# Finding the pressure that gives Ga2InAsP2 (P3m1) a chosen maximum zone-centre phonon frequency without LO shift

For Ga2InAsP2 (P3m1) we are looking for the pressure that gives a maximum zone-centre phonon frequency without LO shift of 378 cm⁻¹, with a tolerance of 2 cm⁻¹. The calculations use PET-MAD-S 1.6 in UPET. Keep in mind that runs are possible only at 0, 2, 4 and 6 GPa, and at no other setting.

At 0 GPa, our first calculation comes out at 356 cm⁻¹. Starting at the edge of the available settings gave a value below what we want. Nothing lies past that edge, so the search can only continue inward, with 2 GPa. That run gives 367 cm⁻¹. A straight line through the last two runs reaches the target at about 4.0 GPa. The nearest setting we can use is 4 GPa, and it gives 377 cm⁻¹. That is within the tolerance, and the search stops after three runs.